Tuning the density of Ta5NbSb2 (P-4m2) through the biaxial strain in the (001) plane

In this example we search for a value of the biaxial strain in the (001) plane. At that value, the density of Ta5NbSb2 (P-4m2) should be 14.22 g/cm³, give or take 0.04 g/cm³. We use r2SCAN in GPAW for every run. Only the following settings can be chosen for a run: -2, -1, 0, +1 and +2 %.

Let us start with 0 %. The result is 14.04 g/cm³. The current value is too low. Here the physics helps, since stretching a crystal usually lowers its density. The next setting is therefore -1 %. It gives 14.24 g/cm³. That is what we wanted. The target of 14.22 g/cm³ is reached within the tolerance, and the search ends after two runs.